In this exercise, we look for the shear strain between [100] and [001] at which WSi2 (I4/mmm) has a minimum optical phonon frequency of 258 cm⁻¹, to within 1 cm⁻¹. The calculations use r2SCAN in VASP. You can only run the calculation at the following settings: 0, +1.8, +3.6 and +5.4 %.

Starting at 0 %, we obtain 264 cm⁻¹.

With +1.8 %, the next run gives 263 cm⁻¹. This is the only direction left, because the first run used the last setting at one end of the range and its value was too high.

The last step went the right way but not far enough, so we go on to +5.4 %. It gives 251 cm⁻¹.

The linear estimate from the last two runs is about +3.3 %. Of the available settings, +3.6 % is nearest. It gives 258 cm⁻¹.

That is close enough to the target of 258 cm⁻¹, and we stop after four runs.